## Picking one of the crystals of space group Fm-3m by its density of states near the Fermi level

The task is to find which of 10 crystals of space group Fm-3m reaches a density of states near the Fermi level of 0.335 states/eV per atom ±0.030 states/eV per atom. Candidates are run one by one with PBEsol in SIESTA.

Previous calculations provide the volume per atom for each candidate, listed below.

```
candidate  volume per atom (Å³)
K2PbClF6                 20.840
Li3Ge                    14.899
Au3Si                    16.967
Ba2HfTaO6                13.898
Cs2PbClF6                22.011
Cu3Sn                    13.963
Rb2PbClF6                21.300
Ba2TaRuO6                13.101
Li3Zn                    15.409
Na2PbClF6                20.367
```

Going by past results for crystals of space group Fm-3m, those with a larger volume per atom mostly show a higher density of states near the Fermi level, and the candidate is chosen accordingly.

First up: Cu3Sn, giving 0.205 states/eV per atom.

Too low. A larger volume per atom should help, so the next candidate is Li3Zn, with a volume per atom of 15.409 Å³. It gives 0.440 states/eV per atom.

By a linear estimate the target needs a volume per atom of about 14.763 Å³. I ran Li3Ge (14.899 Å³), the nearest remaining, and got 0.321 states/eV per atom.

It matches 0.335 states/eV per atom, which ends the search after three runs.